**Search over share of O replaced by S for a chosen formation energy of LuYO3 (R32)**

This search sought the share of O replaced by S giving LuYO3 (R32) a formation energy of -2.9922 eV/atom, within 0.0800 eV/atom. All runs used r2SCAN with VASP 6.6.1. Runs were possible only at 0, 16.7, 50, 83.3 and 100 %.

A first calculation at 16.7 % returned -3.5265 eV/atom. Since the result was too low and the direction was not yet known, a run at 0 % was added. It returned -3.8696 eV/atom. From a straight line through the last two points, the target lay at about 43 %. A run at the nearest available setting, 50 %, returned -2.9799 eV/atom. The tolerance was met at this point, and the search for -2.9922 eV/atom was complete.